# Pressure as a control parameter for the lattice thermal conductivity at 300 K of K2Se (antifluorite)

For K2Se (antifluorite), the pressure is sought at which the lattice thermal conductivity at 300 K comes to 5.05 W/(m K), with a tolerance of 0.04 W/(m K). Each run is a PET-OMAD-S+D3(BJ) calculation in UPET 0.3.1. Calculations are available only at 0, 1, 2 and 4 GPa.

A first calculation at 0 GPa yields 3.49 W/(m K). A value that is too low at the extreme setting of the range leaves only one direction open. The search continued with 2 GPa and obtained 4.93 W/(m K).

The result approached the target but did not reach it. A further step to 4 GPa gives 5.04 W/(m K). The result is close enough to 5.05 W/(m K) to lie within the tolerance, so the search stops here.